Target: formation energy of -1.25 eV/atom, tolerance 0.06 eV/atom. Candidates: 10 crystals that contain molybdenum. Method: PET-OMAD-S. Program: UPET. Calculations are made one candidate at a time.

Earlier calculations give the following values of volume per atom for the candidates.

| candidate | structure | volume per atom (Å³) |
|---|---|---|
| W6Mo | C2/m | 15.657 |
| Ti2TaVMo2 | Pmma | 15.959 |
| LiTa2Mo | Heusler | 15.703 |
| W3MoSi8 | Cmmm | 13.351 |
| Hf3Ti2MoN6 | C2/m | 10.504 |
| MoGe2 | Pnma | 15.440 |
| Ta2Al12WMo | Pmmm | 15.176 |
| ZrHf2MoN4 | P-6m2 | 11.374 |
| Ag2Mo3 | C2/m | 15.652 |
| MoB4 | Immm | 8.418 |

Earlier results for crystals that contain molybdenum show that those with a larger volume per atom mostly have a higher formation energy. This guides the choice of candidates.

The search begins with LiTa2Mo, which gives 0.18 eV/atom.

To lower the result, Hf3Ti2MoN6 is chosen, whose volume per atom is smaller (10.504 Å³). Its value is -1.66 eV/atom.

Joining the last two results by a straight line gives a volume per atom of about 11.662 Å³ for the target. The closest candidate left is ZrHf2MoN4, at 11.374 Å³, which yields -1.28 eV/atom.

This is the crystal that was looked for. No further candidates are examined.